### The surface energy of films with (11-20) faces: a screening

We search 10 films with (11-20) faces for one whose surface energy equals 0.541 J/m² within 0.040 J/m². Each candidate in turn gets a calculation with PET-OMAD-S in UPET.

The following table collects the mean nearest-neighbour distance of the candidates, as earlier calculations give it.

```
candidate          crystal structure   film  mean nearest-neighbour distance (Å)
Ga3In2As4P(11-20)                R3m  6.1 Å                                 2.45
SrAl2InSb(11-20)                P3m1  6.8 Å                                 2.87
SiGe5C2(11-20)                  P3m1  3.6 Å                                 2.04
MgZnO2(11-20)                   P3m1  8.2 Å                                 1.92
Ga2Te3(11-20)                   R-3m  8.1 Å                                 2.62
LiMoC2(11-20)                   R-3m  4.6 Å                                 2.03
SnTeSe(11-20)                   P3m1  4.1 Å                                 2.75
GeSnTe2(11-20)                  C2/m  8.6 Å                                 2.82
Na4TlBrCl4(11-20)               R-3m  6.1 Å                                 2.81
In2AsP(11-20)                    R3m  4.3 Å                                 2.53
```

The choice follows a trend from earlier results for films with (11-20) faces: those with a larger mean nearest-neighbour distance mostly have a lower surface energy.

1. The search starts with Ga2Te3(11-20), whose surface energy comes out as 0.211 J/m².
2. This is too low, so the next candidate has a smaller mean nearest-neighbour distance: Ga3In2As4P(11-20), with 2.45 Å. It gives 0.628 J/m².
3. From a straight line through the last two results, the target corresponds to a mean nearest-neighbour distance of about 2.49 Å. Of the crystals left, In2AsP(11-20) (2.53 Å) fits best and returns 0.516 J/m².

That matches the target of 0.541 J/m², and the search stops after three runs.